Calculations with PBE+D3(BJ) in VASP were used to determine the share of Al replaced by Ga at which AlAgSeO (R3m) attains a lattice parameter c of 26.4633 Å, within 0.0700 Å. Only the settings 0, 25, 50, 75 and 100 % are accessible in the present set of runs.

Starting from 50 %, we obtain 25.9308 Å. This is too low. Since one run does not show which direction to take, a second run was made at 100 %, giving 25.1176 Å. Linear estimation from the last two results places the target near 17 %, so we ran 25 %, which yields 26.2105 Å. At 0 %, the setting closest to the linear estimate of 8 %, the result is 26.4890 Å. No further settings were tried, as this value falls within the tolerance. The search thus required four runs.